## Search among crystals of space group R-3c for a given mean nearest-neighbour distance

Among 13 crystals of space group R-3c, we look for one with a mean nearest-neighbour distance of 1.9002 Å, to within 0.0400 Å. Candidates are calculated one after another with LDA in GPAW 26.7.0.

The table below gives the known mean atomic mass of each candidate.

| candidate | mean atomic mass (u) |
|---|---|
| Al5W | 53.1 |
| In2S3 | 65.2 |
| CdSe3C | 72.3 |
| Al2O3 | 20.4 |
| NbAl5 | 38.0 |
| Au2Cl3 | 100.1 |
| MgGeO3 | 29.0 |
| Na2Cl3 | 30.5 |
| CdCS3 | 44.1 |
| LaCoO3 | 49.2 |
| Ga2O3 | 37.5 |
| CdCO3 | 34.5 |
| Cr2O3 | 30.4 |

In earlier results for crystals of space group R-3c, the mean atomic mass and the mean nearest-neighbour distance mostly rise together: a higher mean atomic mass, a larger mean nearest-neighbour distance. This trend guides the search among the candidates.

1. The first candidate is Au2Cl3. Its mean nearest-neighbour distance comes out at 2.5682 Å.
2. To lower the result, In2S3 is taken next, with a lower mean atomic mass of 65.2 u. It gives 2.5308 Å.
3. The value is above the target. The next candidate, Na2Cl3, has a lower mean atomic mass of 30.5 u and yields 2.6918 Å.
4. Against expectation, Na2Cl3 moved the result away from the target. The mean atomic mass alone does not determine the outcome. The search goes on. To lower the result, Al2O3 is taken next, with a lower mean atomic mass of 20.4 u. It gives 1.8511 Å.
5. From the last two results, a straight line places the target near a mean atomic mass of 21.0 u. Nearest among those left: MgGeO3 (29.0 u). Result: 1.7904 Å.
6. The result for MgGeO3 moved away from the target, against the rule of thumb. The mean atomic mass is therefore not all that counts. The search continues. To raise the result, Cr2O3 is taken next, with a higher mean atomic mass of 30.4 u. It gives 1.9091 Å.

This is the crystal that was looked for. The search took six runs.